# A screen of crystals of three elements by volume per atom

The question here is which of 11 crystals of three elements reaches a volume per atom of 23.0 Å³, give or take 0.3 Å³. We calculated the volume per atom one candidate at a time, using PBE+U in VASP.

The known mean atomic mass values of the candidates are these:

| candidate | mean atomic mass (u) |
|---|---|
| Gd2Pd2Sn (P4/mbm) | 129 |
| Mg3Cr2O7 (Cmcm) | 24 |
| Rb2Co6O7 (Pnnm) | 42 |
| V4CdO8 (C2/m) | 34 |
| EuOs4P12 (Im-3) | 76 |
| Mn2SO4 (Pnma) | 29 |
| Ni6SnO8 (Cc) | 40 |
| Ti9MnO20 (C2/m) | 27 |
| AlFe2F9 (P-3m1) | 26 |
| Co5SbO8 (R-3m) | 39 |
| LaVO3 (Pnma) | 48 |

Our choice was guided by earlier results for crystals of three elements, where those with a higher mean atomic mass mostly also have a larger volume per atom.

We started with EuOs4P12, which gives 15.8 Å³.

The value is below the target, so we picked Gd2Pd2Sn, which has a higher mean atomic mass (129 u). Its result is 22.9 Å³.

So this is the crystal we were looking for.